Searching crystals of space group R-3 that contain oxygen for a given minimum direct gap

Here the task is to find, among 10 crystals of space group R-3 that contain oxygen, a crystal whose minimum direct gap is 6.167 eV, with a tolerance of 0.100 eV. Each candidate is calculated separately with HSE06@PBE, running GPAW 26.7.0. The crystal structures had been relaxed beforehand with a different method, r2SCAN.

The following table gives the mean atomic mass of the candidates, which is known beforehand.

| candidate | mean atomic mass (u) |
|---|---|
| Li2MgC2O6 | 14 |
| Y3AlO6 | 39 |
| Li2TaNbO6 | 38 |
| LuSbO3 | 69 |
| CdSnO3 | 56 |
| LuInO3 | 68 |
| In6WO12 | 56 |
| SnPbB2O6 | 44 |
| LaSn2BiO6 | 68 |
| SiGe3O8 | 31 |

Earlier results for crystals of space group R-3 that contain oxygen show that those with a higher mean atomic mass mostly have a smaller minimum direct gap. I use this to guide my choice. I start with CdSnO3, whose minimum direct gap comes out at 2.763 eV. The value falls short, so I look for a lower mean atomic mass and pick Li2MgC2O6, at 14 u. Its result is 7.357 eV. Drawing a straight line through the two latest points, I expect the target at a mean atomic mass of about 25 u. I take SiGe3O8, at 31 u, the nearest one left, and obtain 3.470 eV. I was aiming for 6.167 eV. By the guiding rule and what I have computed, the mean atomic mass of the crystal I am after should lie between 14 u and 31 u. None of the remaining candidates sits in that interval, so I end the search. The closest was Li2MgC2O6, at 7.357 eV.